Goal: find the pressure at which the lattice parameter a of As2H2C9S2Cl2 (P-1) is 7.13 Å, give or take 0.02 Å. The calculations are done with rVV10 in the unnamed plane-wave code. The available settings are 0, 0.5, 1 and 2 GPa, and no others can be run.

Our first run is at 1 GPa, with a result of 6.93 Å.

We know that pressure usually shortens the lattice parameters. With the current value too low, that points toward 0.5 GPa, which comes out at 7.01 Å.

A linear estimate based on the last two runs lands at about -0.25 GPa. The run at the nearest setting, 0 GPa, gives 7.12 Å.

With that, the result is inside the tolerance and no further runs are needed.

For reference, this is the full list of runs, oldest first:

| pressure (GPa) | a (Å) |
|---|---|
| 1 | 6.93 |
| 0.5 | 7.01 |
| 0 | 7.12 |